Using the unnamed code with r2SCAN, we search for the biaxial strain in the (0001) plane at which the volume per atom of SiGe4SnN8 (R3m) equals 10.08 Å³, allowing 0.02 Å³. Runs can be performed at -1, -0.5, 0, +0.5 and +1 %, but not at any intermediate setting.

Our first run is at −1 % and gives 9.99 Å³. The result so far is too low. Since stretching a crystal usually gives it more volume, we move to −0.5 %, which gives 10.08 Å³. That result meets the target of 10.08 Å³ within the tolerance, and we stop after two runs.